For CdP2 (Pna2_1), the aim is a lattice parameter c of 5.1189 Å within 0.0060 Å, reached by varying the pressure. The runs use r2SCAN in VASP 6.6.1. Calculations are available only at the settings 0, 1, 2, 3 and 4 GPa.

At 1 GPa, the initial run gives 5.1619 Å. Physical reasoning fixes the next step. The present value is too high, and pressure usually shortens the lattice parameters, so the search continues with 2 GPa, giving 5.1318 Å. Because the previous step fell short, the setting is advanced to 3 GPa. The result is 5.1031 Å. Between the neighbouring settings 2 GPa and 3 GPa the result passes the target of 5.1189 Å, yet neither value is within the tolerance. The best available approximation is 2 GPa, which gives 5.1318 Å. Linear interpolation places the target at roughly 2.4 GPa.